Search over thickness of a hydrogen-capped film with (111) faces for a target electron affinity of Si (diamond)

For Si (diamond), the thickness of a hydrogen-capped film with (111) faces is varied until the electron affinity is within 0.02 eV of 3.99 eV. All runs use LDA in ABINIT 10.8.3. Structure relaxation was carried out with PBEsol prior to the calculations reported here. The permitted settings are 6.3, 9.4, 12.5 and 15.7 Å. No other values can be requested.

Starting value: 3.70 eV at 6.3 Å. After the first run, at a boundary setting, the value fell short of the target. The search continues on the one remaining side with 12.5 Å, which yields 3.99 eV. This is within the tolerance, and the search ends.